The task is to identify which of 9 crystals that contain arsenic reaches a minimum direct gap of 4.72 eV within 0.20 eV. Calculations with r2SCAN in the unnamed code treat one candidate at a time.

Earlier calculations provide the shortest interatomic distance for all candidates. These values are collected below.

```json
[
  {"candidate": "InAs", "structure": "zinc blende", "shortest distance (Å)": 2.646},
  {"candidate": "Rb2KAsF6", "structure": "Fm-3m", "shortest distance (Å)": 2.048},
  {"candidate": "Ba3As2", "structure": "P-3m1", "shortest distance (Å)": 3.283},
  {"candidate": "LaAs", "structure": "rock salt", "shortest distance (Å)": 3.101},
  {"candidate": "BAs", "structure": "zinc blende", "shortest distance (Å)": 2.071},
  {"candidate": "GaAlAs2", "structure": "R3m", "shortest distance (Å)": 2.453},
  {"candidate": "AlAs", "structure": "zinc blende", "shortest distance (Å)": 2.459},
  {"candidate": "GaAs", "structure": "zinc blende", "shortest distance (Å)": 2.453},
  {"candidate": "Rb3AsF6", "structure": "Fm-3m", "shortest distance (Å)": 2.047}
]
```

Among crystals that contain arsenic, a larger shortest interatomic distance mostly goes with a smaller value of minimum direct gap, according to earlier results. The search makes use of this.

First, GaAlAs2 is calculated, giving a minimum direct gap of 1.35 eV.

Because the result is too low, Rb3AsF6 is calculated next. Its shortest interatomic distance of 2.047 Å is smaller, and it yields 4.80 eV.

The crystal therefore meets the requirement, and no further candidate is examined.